**A search of sheets that contain iodine for a given band gap**

Out of 10 sheets that contain iodine, I looked for one with a band gap of 1.20 eV, within 0.09 eV. Each candidate was calculated in turn using PBEsol in VASP. For each of the candidates, the mean nearest-neighbour distance is known from previous calculations. These values are given below.

| candidate | mean nearest-neighbour distance (Å) |
|---|---|
| AsI3 | 2.8445 |
| Na2ReIBr5 | 2.6225 |
| RhIrAs2I2 | 2.5332 |
| SbI3 | 3.0123 |
| BiI3 | 3.0723 |
| ZnSnI6 | 2.8176 |
| CoICl | 2.4951 |
| ScTeI | 2.8746 |
| BiSbI6 | 3.0213 |
| HfTe2I2 | 2.8274 |

In earlier results for sheets that contain iodine, the mean nearest-neighbour distance and the band gap mostly rise together, with a larger mean nearest-neighbour distance going with a larger band gap, and this guided the choice.

I began with ZnSnI6, which gives 0.91 eV.

The value is below the target, so the next candidate has a larger mean nearest-neighbour distance. This is ScTeI (2.8746 Å), which gives 1.22 eV.

As this falls within the tolerance, this crystal is the one sought, and no further crystals were examined.